Searching among crystals that contain aluminium for a wanted longitudinal speed of sound

Among 16 crystals that contain aluminium, I searched for the one whose longitudinal speed of sound is 4.80 km/s, with a tolerance of 0.10 km/s. I calculated the longitudinal speed of sound for each candidate in turn using PET-OMat-S in UPET.

I started from the known mean atomic mass of the candidates, listed below.

| candidate | structure | mean atomic mass (u) |
|---|---|---|
| AlNi2Cu2 | R-3m | 54.29 |
| Al4CoNi | R-3m | 37.59 |
| GaAlN2 | P3m1 | 31.18 |
| AlAs | wurtzite | 50.95 |
| Y5Al3N8 | C2/m | 39.85 |
| GaAlN2 | P-4m2 | 31.18 |
| YScAlN3 | P3m1 | 33.81 |
| AlCoCu | Imma | 49.82 |
| Sc2AlBP4 | Cm | 31.45 |
| AlWN2 | Imm2 | 59.71 |
| Al5CoAg2 | P-3m1 | 51.20 |
| Al4Pt3Ir | R3 | 110.67 |
| Al5GaP2N4 | P31m | 26.88 |
| YAl2GaN4 | P-42m | 33.58 |
| BeAl2SiP4 | I-42m | 26.87 |
| Ti3Al2W3C4 | P3m1 | 66.43 |

For crystals that contain aluminium, earlier results suggest that the longitudinal speed of sound is mostly lower when the mean atomic mass is higher. I used this rule to pick candidates. The search started with GaAlN2 (P3m1), whose longitudinal speed of sound turned out to be 8.52 km/s. Since the result was above the target, I moved to a higher mean atomic mass and tried Al4Pt3Ir (110.67 u), which gave 4.81 km/s. I took this crystal as the answer, having made two runs.